The aim is a lattice parameter b of 7.9776 Å for AlGaGeO5 (Pc), within 0.0030 Å, by changing the share of Ge replaced by Si. Each setting was calculated with r2SCAN, using the unnamed plane-wave code. Since the calculations can only be done at 0, 25, 50, 75 and 100 %, the question really comes down to which of these settings gets closest.

The first run, at 75 %, gives 7.9398 Å.

The value is too low, but a single run cannot show which way the setting should change. A second run at 25 % gives 7.9865 Å.

With the target somewhere between 25 % and 75 %, the obvious next setting is 50 %. The result is 7.9796 Å.

That is close enough to 7.9776 Å, so no further runs were needed.

Exactly 7.9776 Å would lie at about 51.3 %, judging by interpolation between the runs.